### Screening crystals of space group Pmm2 that contain molybdenum for a given density

Using VASP 6.6.1 with PBE, we calculate the density of 8 crystals of space group Pmm2 that contain molybdenum one at a time, until one reaches 8.99 g/cm³ within 0.20 g/cm³.

The following table shows the mean atomic mass for all candidates, taken as known.

| candidate | mean atomic mass (u) |
|---|---|
| La2WMoN6 | 64.2 |
| Li2TiMoO6 | 25.4 |
| TaMoN2 | 76.2 |
| ZrCo6Mo | 67.6 |
| TiTa2MoSi8 | 60.9 |
| IrMo3 | 120.0 |
| VMo3P4 | 57.8 |
| CrMoN2 | 44.0 |

Earlier results for crystals of space group Pmm2 that contain molybdenum show that those with a higher mean atomic mass mostly have a higher density. We use this to guide the choice of candidates. For La2WMoN6, the first crystal we calculate, the density is 7.66 g/cm³. Since the value is too low, the next candidate should have a higher mean atomic mass. We take TaMoN2, with 76.2 u, which gives 11.96 g/cm³. A linear estimate gives a mean atomic mass of about 67.9 u. Among the remaining candidates, ZrCo6Mo comes closest at 67.6 u. It gives 9.11 g/cm³. The result lies within the tolerance, which makes this the crystal sought. No further candidates need to be checked.